Using PBE in VASP, the formation energy is calculated candidate by candidate until one of the 12 crystals that contain caesium comes within 0.07 eV/atom of -0.76 eV/atom.

Each candidate's volume per atom comes from earlier calculations and is shown in the following table.

| candidate | structure | volume per atom (Å³) |
|---|---|---|
| Cs3RbCl4 | Cmmm | 35.94 |
| CsCdIF2 | Pmmm | 27.90 |
| CsCuI3 | P6_3/mmc | 38.72 |
| CsRbHfF6 | P3m1 | 19.68 |
| Cs2TiWI6 | P-3m1 | 39.55 |
| CsKGaAgF6 | F-43m | 17.23 |
| CsPbIF2 | Pmmm | 32.35 |
| CsTlI3 | cubic perovskite | 49.77 |
| CsAgCl2 | Cmcm | 31.50 |
| Cs2CdHgCl6 | Fm-3m | 30.93 |
| CsRbAu2 | Heusler | 39.57 |
| Cs2NiF6 | Fm-3m | 20.80 |

Earlier results for crystals that contain caesium show that those with a larger volume per atom mostly have a higher formation energy. This guides the choice of candidates. The search begins with CsCdIF2, which gives -1.91 eV/atom. Since the value is below the target, a candidate with a larger volume per atom is chosen: CsRbAu2, at 39.57 Å³. Its result is -0.30 eV/atom. Drawing a straight line through the last two points, the target lies near a volume per atom of 36.24 Å³. The closest candidate left is Cs3RbCl4, at 35.94 Å³, with a result of -1.94 eV/atom. Following a straight line through the previous two results, a volume per atom of about 38.55 Å³ should hit the target. The candidate nearest to that is CsCuI3 (38.72 Å³), giving -0.76 eV/atom. With this result, the search has found its crystal.